The band gap across crystals of space group Imm2 that contain sulfur and how to locate a target value

Here we search 13 crystals of space group Imm2 that contain sulfur for a band gap of 1.22 eV within 0.10 eV. We run LDA calculations in GPAW, one candidate after the other. From earlier calculations we already know the volume per atom of every candidate. These values are collected in the following table.

```
candidate   volume per atom (Å³)
Sc2GeTeS3                   21.2
Ga2S3                       20.6
Pb4Se3S                     32.8
Zn2BeS3                     16.8
Ag2Bi2Se3S                  22.6
Zn2CdS3                     20.1
Li2Bi2Se3S                  22.4
ZnCdHgS3                    22.1
MgHg2Te2S                   29.4
Na2Bi2Se3S                  24.2
MgZn2S3                     19.6
Sc2GeTe3S                   25.4
Zn2HgS3                     20.3
```

Earlier results for crystals of space group Imm2 that contain sulfur suggest a trend: a larger volume per atom usually comes with a smaller band gap. The choice of candidates follows this trend.

The first candidate is Zn2CdS3, and its band gap comes out as 1.58 eV. Since we are above the target, we move to a larger volume per atom. The candidate is ZnCdHgS3 (22.1 Å³), and it gives 0.57 eV. From the last two results, a straight line suggests a volume per atom of roughly 20.8 Å³. Among the candidates still open, Ga2S3 is closest with 20.6 Å³. It gives 1.26 eV. This result agrees with 1.22 eV within the tolerance, and the search ends with this crystal after three runs.